Which biaxial strain in the (100) plane puts the band gap of Cs2Rb2BrCl3 (P4mm) at 4.613 eV, within 0.007 eV? Calculations with PBE in VASP 6.6.1 settle it. Runs are only available at -0.8, 0, +0.8 and +1.6 %.

At 0 % the result is 4.572 eV. Too low. With one point the direction is unclear, so a second run at +0.8 % gives 4.521 eV. Drawing a straight line through the last two results gives about -0.64 %. At -0.8 %, the closest setting, the result is 4.617 eV. That is within the tolerance, so the search stops here.